Among 12 crystals of space group R3m, we calculate the minimum optical phonon frequency of one candidate at a time with SevenNet-l3i5 in SevenNet 0.13.0, looking for one within 2 cm⁻¹ of 34 cm⁻¹.

From previous calculations, the candidates have these values of volume per atom:

```
candidate,volume per atom (Å³)
GaIn4As4P,27.820
In4AsP2N,24.237
SrHfO2F2,13.558
Nb2AlCo7Mo3,12.942
Co2NiRu2,12.448
In5As2P3,27.681
Hf2TaNb2C5,11.811
CoCuSi2As2,15.197
Al5AsP4,21.278
GaInAsP,25.128
Zn3Cd2Te2S3,26.265
CoPtSeO,14.226
```

Among crystals of space group R3m, a larger volume per atom has mostly gone together with a lower minimum optical phonon frequency in earlier results. That helps decide which candidate to try.

Our first calculation, for CoPtSeO, gives 46 cm⁻¹.

The value lies above the target. A crystal with a larger volume per atom should help, so Al5AsP4 (21.278 Å³) is next, giving 61 cm⁻¹.

The result for Al5AsP4 moved away from the target, against the rule of thumb, so the volume per atom is not all that counts. The search goes on. As the result exceeds the target, the search turns to a crystal with a larger volume per atom, namely In5As2P3 (27.681 Å³), and obtains 36 cm⁻¹.

That matches the target of 34 cm⁻¹, so this crystal is the one the search was after.